Calculations with PBEsol in VASP are used to locate the share of Te replaced by Se at which the lattice parameter a of AgInTe2 (I-42d) equals 6.218 Å to within 0.020 Å. Runs are available only at 0, 25, 50, 75 and 100 %.

We begin at 0 % and obtain 6.431 Å. With the first run at an end of the range and its result too high, the remaining candidates lie on one side. 50 % is run next and gives 6.253 Å. The step helped but did not suffice. At 75 %, further along, the result is 6.156 Å. The search ends without a match. Results for 50 % and 75 %, adjacent settings, lie on either side of 6.218 Å, both outside the tolerance. The nearest is 50 % at 6.253 Å. Interpolating linearly gives about 59 %.